Target: a minimum direct gap of 5.161 eV (tolerance 0.030 eV) for AlGaO3 (R-3), adjusted through the biaxial strain in the (0001) plane. Method: HSE06@PBE, GPAW. The structures used in these calculations had previously been relaxed with PBE. Calculations are available only at -1.5, -0.75, 0, +0.75 and +1.5 %.

The first run, at 0 %, gives 5.554 eV. Too high. With only one run, the direction is unknown, so +1.5 % was tried next. The result is 5.157 eV.

This value lies within the tolerance of the target, and the search stops here. Exactly 5.161 eV is expected at about +1.485 %, as interpolated between the runs.